Target lattice parameter b of ReW6 (C2/m) and the corresponding share of W replaced by V

A lattice parameter b of 4.45 Å, within 0.01 Å, was sought for ReW6 (C2/m) by varying the share of W replaced by V. All runs were performed with PBEsol in the unnamed code. Calculations can be performed only at the following settings: 0, 4.17, 8.33 and 16.67 %.

Initially, a value of 4.43 Å was obtained at 4.17 %. As the value was too low and the direction of change was not yet known, a second run was made at 8.33 %. It gave 4.42 Å.

Since the last step led away from the target, the setting was changed to 0 %, on the other side, yielding 4.45 Å. This result is within the tolerance, so the search was concluded.